**Biaxial strain in its plane as a control on the band gap of AlGa2In3Se6 (single layer)**

The task is to find the biaxial strain in its plane at which the band gap of AlGa2In3Se6 (single layer) reaches 2.31 eV, within 0.05 eV, using HSE06@PBE calculations in GPAW 26.7.0. Structures used here come from an earlier relaxation with PBEsol. Runs are possible at 0, +1.2, +2.4 and +4.8 % only, so the answer has to be one of these settings.

With the setting at 0 %, the first result is 2.58 eV. Starting at the edge of the range produced a result that was too high. The search therefore continues on the one remaining side with +2.4 %, for which the calculation gives 2.09 eV.

Drawing a straight line through the last two results puts the target at about +1.3 %. Of the available settings, +1.2 % is nearest, and it gives 2.33 eV. That result lies close enough to 2.31 eV, so no further run is needed.